We searched for the strain along [111] under uniaxial stress at which the mean nearest-neighbour distance of ZnCr2Se4 (spinel) equals 2.4972 Å to within 0.0007 Å. All runs used SevenNet-0 as implemented in SevenNet. The calculations are limited to -2.4, -1.6, -0.8 and 0 %.

A first calculation at -0.8 % yielded 2.5023 Å. So far the result is too high. It is known that stretching a crystal usually moves its atoms apart. The search therefore moves to -1.6 %. There the value is 2.4986 Å. A further step in the same direction, to -2.4 %, gave 2.4952 Å. The search ends without a suitable setting. The neighbouring settings -2.4 % and -1.6 % bracket the target of 2.4972 Å. Both results lie outside the tolerance. The nearer result is 2.4986 Å, obtained at -1.6 %. Linear interpolation places the target at about -1.93 %.